**Tuning the density of Cs2PbCl6 (Fm-3m) by varying the pressure**

Which pressure brings the density of Cs2PbCl6 (Fm-3m) to 3.833 g/cm³ within 0.090 g/cm³? PET-OMat-S runs in UPET decide it. Choice of setting is restricted to 0, 1.5, 3 and 6 GPa.

Start at 0 GPa, giving 3.568 g/cm³. The result so far is too low, and pressure raises the density. 1.5 GPa is therefore next and gives 4.040 g/cm³. Between 0 GPa and 1.5 GPa the result crosses the target of 3.833 g/cm³, but both miss the tolerance, and there is no setting between them. Best result: 4.040 g/cm³, for 1.5 GPa. A straight line between the two reaches the target near 0.8 GPa.